We look for the biaxial strain in the (0001) plane that brings the density of Si3Sn2C (P3m1) to 4.11 g/cm³, allowing a tolerance of 0.01 g/cm³. The calculations use r2SCAN in GPAW 26.7.0. Calculations are available only at 0, +1.5, +3 and +4.5 %, so the answer has to be one of these settings.

A first calculation at +3 % yields 4.21 g/cm³.

Because stretching a crystal usually lowers its density and the current value is too high, the search moves to +4.5 %. The result there is 4.11 g/cm³. The result is therefore acceptable and no further runs are needed.